In this example, runs with PBEsol in VASP 6.6.1 are made at different settings of biaxial strain in the (0001) plane until the minimum direct gap of CaCd2P2 (P-3m1) lies within 0.001 eV of 0.893 eV. Runs can be carried out at -1.2, 0, +1.2 and +2.4 %, and at no other setting.

The search starts at +2.4 %. The result there is 0.737 eV.

Since the first run sat at the end of the available range and fell short of the target, the remaining candidates all lie on one side. 0 % is taken next and yields 0.889 eV.

The value moved toward the target without reaching it, so we continue to -1.2 %. The result is 0.892 eV.

The target is reached within the tolerance after three runs, and the search ends here.